### Biaxial strain in the (100) plane needed to reach a target strain normal to the plane for Cd4TeSeS2 (Amm2)

Sought here is the biaxial strain in the (100) plane that gives Cd4TeSeS2 (Amm2) a strain normal to the plane of 1.0 % within 0.2 %. The values come from PET-OMat-S+D3(BJ) in UPET. Sampling is restricted to -1.6, -0.8, +0.8 and +1.6 %, with nothing in between.

First run: -1.6 %, giving 1.7 %. It is known that a crystal that is stretched in a plane usually gets thinner across it. With the current value too high, that points to -0.8 %, and the run there gives 0.9 %. The target of 1.0 % is met within the tolerance, and the search is complete after two runs.